**Selecting from crystals that contain tin by transverse speed of sound**

Calculations with PET-MAD-S 1.6 in UPET are used to find which of 12 crystals that contain tin has a transverse speed of sound of 1.36 km/s. Candidates are taken one by one, and a deviation of up to 0.10 km/s is accepted. Earlier calculations give the mean nearest-neighbour distance for each candidate, as listed below.

| candidate | mean nearest-neighbour distance (Å) |
|---|---|
| SiSn (wurtzite) | 2.6090 |
| CaAu2Sn2 (C2/m) | 2.8422 |
| Sn5PbC6 (P3m1) | 2.1928 |
| Ge3SnPb4 (R3m) | 2.7477 |
| SiSn3 (P-4m2) | 2.6900 |
| GeSn2S3 (P-3m1) | 2.8253 |
| SiGeSn2O8 (C2/m) | 1.8574 |
| Cd3Sn2PbS6 (Pm) | 2.7225 |
| Si7Sn (I-42m) | 2.3872 |
| GeSn2Pb (P-4m2) | 2.7530 |
| PdSnH6 (R-3) | 1.7165 |
| Si5Sn (P3m1) | 2.3896 |

In crystals that contain tin, as earlier results show, the transverse speed of sound mostly falls as the mean nearest-neighbour distance rises: a larger mean nearest-neighbour distance goes with a lower transverse speed of sound. This guides the search.

For a start, Ge3SnPb4 is taken. Its transverse speed of sound is 1.51 km/s. The result is above the target. A crystal with a larger mean nearest-neighbour distance is next, GeSn2S3 at 2.8253 Å, and it gives 2.56 km/s. The rule of thumb fails for GeSn2S3, whose result moved away from the target. The mean nearest-neighbour distance is only part of the picture. The search goes on. Since the value is too high, CaAu2Sn2 is chosen next for its larger mean nearest-neighbour distance, 2.8422 Å. It gives 1.35 km/s. This crystal meets the target, which ends the search after three runs.